## Exercise: screening crystals that contain tellurium for a target band gap

The task is to find, among 11 crystals that contain tellurium, a crystal with a band gap of 0.36 eV, within 0.03 eV. The band gap is computed for one candidate after another, using WC in FLEUR. All crystal structures had been optimized with PBEsol before the calculations.

The following table lists the mean atomic mass of each candidate, which is known beforehand.

| candidate | structure | mean atomic mass (u) |
|---|---|---|
| MgTe | rock salt | 76 |
| NbCu3Te3Se | R3m | 93 |
| CdSn2Pb3TeSe5 | Cmmm | 124 |
| CuTe | zinc blende | 96 |
| Ca2TeSe | R3m | 72 |
| Pb4Te2SeS | P2/m | 149 |
| Zn2TeS | P-4m2 | 73 |
| Cd4TeSe2S | P3m1 | 96 |
| CdHg3Te4 | P-4m2 | 153 |
| MnTe | R-3m | 91 |
| Cd2TeS | P-4m2 | 96 |

We can use a trend found in earlier results for crystals that contain tellurium. In these crystals, the band gap is mostly smaller where the mean atomic mass is higher. That guides our choice.

The search begins with Ca2TeSe, which gives 2.52 eV. Too high. Next comes CdHg3Te4, with a higher mean atomic mass of 153 u. It yields 0.00 eV. The linear estimate gives a mean atomic mass of 141 u. The best match left is Pb4Te2SeS, at 149 u. The calculation gives 0.37 eV. The value matches the target within the tolerance. This crystal is the one sought, found after three runs.